For ZnCdHg2S4 (Cm), the electron affinity depends on the thickness of a film with (010) faces. The aim is to find the setting that gives 4.437 eV within a tolerance of 0.030 eV, and PBE calculations in VASP 6.6.1 are used for this. The settings at which a calculation may be performed are restricted to 4.1, 6.2, 8.2 and 10.3 Å.

At 8.2 Å, the calculation yields 4.605 eV.

This is too high, and from a single run the direction of the next step cannot be known. A second run is therefore made at 6.2 Å, giving 4.441 eV.

The result agrees with the target within the tolerance, so the search is stopped after two runs.